For LaP (rock salt), the biaxial strain in the (001) plane required to bring the in-plane stress to −2.54 GPa, within 0.40 GPa, was established by a series of PBE calculations with Quantum ESPRESSO 7.5. The search is limited to the values -2.4, -1.2, +1.2 and +2.4 %, at which calculations can be performed.

At −2.4 %, a value of −5.10 GPa was obtained.
The value obtained so far was too low. Since more stretching needs more tensile stress, the search moved to −1.2 %, which gave −2.36 GPa.
This is within the tolerance, and the search was therefore ended.